Which of 13 crystals of space group P3m1 has a volume per atom of 23.0 Å³, within 0.7 Å³? To answer this, the candidates are calculated one at a time with PET-OMAD-S in UPET.

The table lists each candidate with its mean atomic mass, which is already known.

\begin{tabular}{lr}
\hline
candidate & mean atomic mass (u) \\
\hline
In3SbAsP & 95.4 \\
InPN2 & 43.5 \\
Al4AsN3 & 28.1 \\
HgPd5 & 122.1 \\
Y2AlGaN4 & 41.3 \\
Ga2In4Sb5P & 103.2 \\
Mg2TeS & 52.1 \\
TiCr3Al2C2 & 35.2 \\
Al6SbAs4P & 51.2 \\
AlGaIn4As6 & 83.8 \\
MgZnSe2 & 61.9 \\
ZnHgSe2 & 106.0 \\
Al2Ga3SbN6 & 39.1 \\
\hline
\end{tabular}

Among crystals of space group P3m1, the mean atomic mass and the volume per atom mostly rise together. So a higher mean atomic mass points to a larger volume per atom. This guides the next choice. Al2Ga3SbN6 is the first candidate. Its volume per atom is 12.0 Å³. This lies below the target. A crystal with a higher mean atomic mass is tried next: AlGaIn4As6, at 83.8 u. The result is 26.4 Å³. The result is too high. The next candidate is Mg2TeS, with a lower mean atomic mass of 52.1 u. It gives 27.5 Å³. For Mg2TeS, the value moved away from the target, against the rule. The mean atomic mass alone does not decide the result. The search continues. Being too high, the result pointed to a lower mean atomic mass. Y2AlGaN4 (41.3 u) was calculated next and gave 14.3 Å³. A straight line through the last two results puts the target at a mean atomic mass of about 48.4 u. Of the candidates left, Al6SbAs4P comes nearest, at 51.2 u. It gives 23.4 Å³. So this crystal meets the target of 23.0 Å³. The search stops.